### Search among crystals of space group C2/m for a given density

The question is which of 12 crystals of space group C2/m reaches a density of 3.486 g/cm³, with a tolerance of 0.300 g/cm³. Candidates are calculated individually with PBE in VASP.

Known values of mean atomic mass for all candidates are listed here.

```
candidate,mean atomic mass (u)
Mg2Ag5,84.0
K8NbGaO8,33.5
In3Sn2,116.4
Fe3Ni5Pt2,85.1
Ta2NbWO8,63.9
CuAgO2,50.9
Ag2IBr,105.6
Hf3Ti2N5,70.1
Zr2TiSnS8,50.5
ScIn7N8,60.0
Sr2NbInN4,54.9
Cu2Pd5,94.2
```

To steer the search, the trend from earlier results for crystals of space group C2/m is used. Where the mean atomic mass is higher, the density is mostly higher as well.

Starting with In3Sn2, the result is 6.964 g/cm³. Above target. Next is Fe3Ni5Pt2, chosen for its lower mean atomic mass (85.1 u), with the result 11.490 g/cm³. Contrary to the expected trend, Fe3Ni5Pt2 moved the value away from the target. The mean atomic mass is therefore not the only factor, and the search goes on. To bring the value down, K8NbGaO8 is calculated next, with a lower mean atomic mass of 33.5 u. It yields 2.643 g/cm³. To bring the value up, Zr2TiSnS8 is calculated next, with a higher mean atomic mass of 50.5 u. It yields 3.600 g/cm³. The result matches the target of 3.486 g/cm³ within the tolerance, so this crystal is the one sought.